The question is at which biaxial strain in the (10-10) plane the volume per atom of GaInAs2 (P3m1) reaches 25.5 Å³, within 0.1 Å³. I approached it with OFR2 calculations in VASP. Please keep in mind that only 0, +0.8, +1.6 and +2.4 % can be computed. Intermediate settings are not accessible.

At +2.4 %, the calculation gives 26.0 Å³.

At this point the result is too high. It is known that stretching a crystal usually gives it more volume, so the search moves to +0.8 %. This gives 25.5 Å³.

This agrees with 25.5 Å³ within the tolerance, so no further runs are needed.